### La2O3 (Ia-3): finding the biaxial strain in the (111) plane that gives a chosen volume per atom

I looked for the biaxial strain in the (111) plane at which La2O3 (Ia-3) has a volume per atom of 18.404 Å³, allowing 0.020 Å³ either way, and used PBEsol in the unnamed plane-wave code for every run. The settings are limited to 0, +0.8, +1.6 and +2.4 %, so any run has to use one of them.

I started at 0 %, which gave 17.945 Å³. The current value is too low. Stretching a crystal usually gives it more volume, so I chose +1.6 % as the next setting. It gave 18.248 Å³. Drawing a straight line through the last two results, I expected the target near +2.42 %. The closest setting I could use was +2.4 %, which gave 18.400 Å³. Since this lies within the tolerance, no further runs were needed. The search took three runs in total.

I collect all the runs from this section in the following table, in the order in which they were made.

```
strain (%)  volume per atom (Å³)
0                         17.945
1.6                       18.248
2.4                       18.400
```